Worked exercise: from a list of 10 crystals of two elements, identify one with a longitudinal speed of sound of 5.102 km/s, give or take 0.200 km/s. The calculations use PBEsol in Quantum ESPRESSO and are done one by one. The known mean atomic masses of the candidates are these.

| candidate | mean atomic mass (u) |
|---|---|
| NaPt2 (cubic Laves) | 137.7 |
| SnN (rock salt) | 66.4 |
| CsF (rock salt) | 76.0 |
| HgTe (P3_121) | 164.1 |
| TiN (rock salt) | 30.9 |
| TiAl3 (Cu3Au type) | 32.2 |
| Zr3Hg (Pm-3n) | 118.6 |
| SiGe (R-3m) | 50.4 |
| WP (WC type) | 107.4 |
| PdSb (NiAs type) | 114.1 |

Earlier results for crystals of two elements show that those with a higher mean atomic mass mostly have a lower longitudinal speed of sound. We use this to guide the choice.

For the first candidate, CsF, we obtain a longitudinal speed of sound of 2.881 km/s. The target has not been reached, and so the next choice is TiAl3, with a lower mean atomic mass (32.2 u). This gives 7.804 km/s. The straight line through the last pair of results reaches the target at a mean atomic mass of about 56.2 u. We therefore take SiGe, whose mean atomic mass is 50.4 u, and find 6.309 km/s. From a linear estimate, a mean atomic mass of about 65.1 u should hit the target. Of the remaining crystals, SnN is closest at 66.4 u, and its result is 5.192 km/s. That matches the target of 5.102 km/s, so this crystal is the one sought.